Which of 14 crystals that contain zinc has a band gap of 2.62 eV, within 0.10 eV, was determined by calculating the band gap of the candidates one by one with PBE in Quantum ESPRESSO 7.5. The crystal structures had been relaxed beforehand with PBEsol. The candidates are listed below together with their known mean atomic mass.

| candidate | mean atomic mass (u) |
|---|---|
| ZnO (P4_2/mnm) | 40.69 |
| ZnCdTeSe (P3m1) | 96.09 |
| Zn5SeS4 (R3m) | 53.41 |
| ScZnAlO4 (R3m) | 28.76 |
| Mg3ZnS4 (P-6m2) | 33.32 |
| Zn4Ni3Ag (Cmmm) | 68.18 |
| ZnCd2Te2Se (P3m1) | 104.06 |
| MgZn3Hg2Se6 (P1) | 91.29 |
| Zn2SiO4 (spinel) | 31.83 |
| YTaZnRe (F-43m) | 130.36 |
| ZnNiAuPd (F-43m) | 106.87 |
| Zn2PI (R-3m) | 72.16 |
| CaZn2As2 (P-3m1) | 64.14 |
| ZnIn4NiO8 (F-43m) | 50.81 |

Earlier results for crystals that contain zinc show that those with a higher mean atomic mass mostly have a smaller band gap. This trend was used to guide the choice of candidates. Initially, ZnCdTeSe was calculated, and its band gap was found to be 0.00 eV. This result is too low, so a crystal with a lower mean atomic mass was chosen next: ScZnAlO4, whose mean atomic mass is 28.76 u. It gave 2.58 eV. Since this result lies within the tolerance, the search was concluded with this crystal.